The aim was to find, among 13 crystals of space group P3m1 that contain carbon, a crystal whose elastic constant C11 is 342.28 GPa to within 10.00 GPa. Each candidate was calculated separately using MACE-MPA-0 in MACE 0.3.16.

Earlier calculations provide the formation energy for every candidate, as shown in the following table.

| candidate | formation energy (eV/atom) |
|---|---|
| Ge3Sn5C4 | 0.541 |
| HfTa3As2C2 | −0.395 |
| Nb2Si3C5 | −0.079 |
| HfNb2SiC2 | −0.602 |
| TiNb3SiC3 | −0.653 |
| TaNbCrC3 | −0.358 |
| HfNbWC3 | −0.511 |
| Zr3Ta3Al2C4 | −0.671 |
| Ti2NbSiC4 | −0.070 |
| HfTaC | −0.655 |
| TaW2CN2 | −0.342 |
| HfV2SiC2 | −0.469 |
| HfTi2CN2 | −1.508 |

Earlier results for crystals of space group P3m1 that contain carbon show that those with a higher formation energy mostly have a lower elastic constant C11, and this is used to guide the choice of candidates. The calculation for TiNb3SiC3, the first candidate, gives 391.94 GPa. The value is too high. Moving to a higher formation energy, the next candidate was HfV2SiC2, with −0.469 eV/atom, and it gave 287.05 GPa. A linear estimate from the last two results points to a formation energy near −0.566 eV/atom. The closest remaining candidate is HfNb2SiC2, at −0.602 eV/atom, which gives 336.62 GPa. This crystal is accordingly the one that was being looked for, and no further candidates need to be examined.